At which biaxial strain in the (001) plane does the mean nearest-neighbour distance of GaB2N3 (Imm2) reach 1.623 Å, within 0.001 Å? Calculations with PBEsol in SIESTA 5.4.2 answer this. Only the settings -1.6, -0.8, 0, +0.8 and +1.6 % are available for calculation.

The first run, at 0 %, gives 1.628 Å. The value so far is too high. Since stretching a crystal usually moves its atoms apart, the next run moves to −0.8 %, which gives 1.623 Å. The value falls inside the tolerance around the target, which ends the search after two runs.